At which pressure does Ag (fcc) have a density of 12.8 g/cm³, within 0.2 g/cm³? To be answered by PBE calculations in the unnamed code. Runs are available only at -2, -1, 0, 1.8, 4.2, 9, 18, 30, 45 and 60 GPa.

Run 1, at 1.8 GPa: 10.2 g/cm³.

45 GPa was chosen next because pressure raises the density and the value so far is too low. It gives 12.8 g/cm³. That meets the tolerance. No further runs needed.